Which of 12 crystals that contain aluminium has a formation energy of −0.47 eV/atom, within 0.03 eV/atom? I calculate the formation energy candidate by candidate with PET-OMAD-S+D3(BJ) in UPET. For each candidate the volume per atom is available from earlier calculations and is listed here.

```
candidate    structure  volume per atom (Å³)
AlGa2As2P        I-4m2                21.246
AlCuS2           I-42d                17.539
AlGeP             P3m1                20.687
Al4Te2SeS         P3m1                25.331
Al6SbAsP4           Cm                21.480
Al4GaP5            I-4                19.887
InAlSb2         Pmc2_1                30.582
Al2Ga3InAs6       P31m                22.907
Al2BSb2As        I-4m2                22.430
Al2GaSb2As        Imm2                25.950
AlB5N6           P-6m2                10.116
AlIn2As3          C222                25.514
```

For crystals that contain aluminium, earlier results show the volume per atom and the formation energy mostly rising together: a larger volume per atom, a higher formation energy. I choose the candidates with this in mind.

The first candidate is Al2BSb2As, which gives 0.10 eV/atom. The value is above the target. I move to AlB5N6, whose volume per atom is smaller (10.116 Å³), and obtain −0.81 eV/atom. Since the result falls short of the target, I choose AlCuS2, with a larger volume per atom of 17.539 Å³. It yields −0.88 eV/atom. The result for AlCuS2 went against the expected direction, so the volume per atom is not all that matters. I carry on with the search. With the result below the target, I go to a larger volume per atom and calculate Al6SbAsP4 (21.480 Å³). It gives −0.39 eV/atom. Linear estimate from the last two results: the target at a volume per atom near 20.837 Å³. The closest remaining candidate is AlGeP, with 20.687 Å³, and it yields −0.29 eV/atom. With AlGeP, the value moved away from the target. This shows that the volume per atom is not the only thing that counts. I continue. Since the result exceeds the target, I choose Al4GaP5, with a smaller volume per atom of 19.887 Å³. It yields −0.48 eV/atom. With this crystal the target is met, and I end the search after six runs.